LiGaSeS (I2_12_12_1): finding the biaxial strain in the (001) plane that gives the wanted minimum direct gap

To find the biaxial strain in the (001) plane at which the minimum direct gap of LiGaSeS (I2_12_12_1) comes to 3.61 eV, give or take 0.01 eV, I did a series of HSE06 runs in the unnamed code. The only settings available for runs are -1.5, -0.75, 0, +0.75 and +1.5 %.

I began with 0 % and got 3.66 eV. Since the result is too high and I could not yet tell which way to move, I tried +0.75 %: 3.64 eV. A straight line through the last two runs reaches the target at about +1.88 %. The nearest setting available is +1.5 %, which gives 3.62 eV. That is close enough to 3.61 eV, so I ended the search here.